Finding the pressure that gives MgIn2O4 (spinel) a chosen volume per atom

We seek the pressure at which MgIn2O4 (spinel) has a volume per atom of 11.995 Å³, to within 0.060 Å³, and we use MACE-MPA-0 in MACE 0.3.16 to find it. We can run the calculation only at 0, 5, 10 and 15 GPa.

We start the search at 0 GPa, which gives 13.169 Å³. The value so far is too high. Since pressure lowers the volume per atom, the next run moves to 10 GPa, which gives 12.311 Å³.

A straight line through the last two runs reaches the target at about 13.7 GPa. The nearest available setting is 15 GPa, and it gives 11.997 Å³. This meets the target 11.995 Å³ within the tolerance and ends the search after three runs.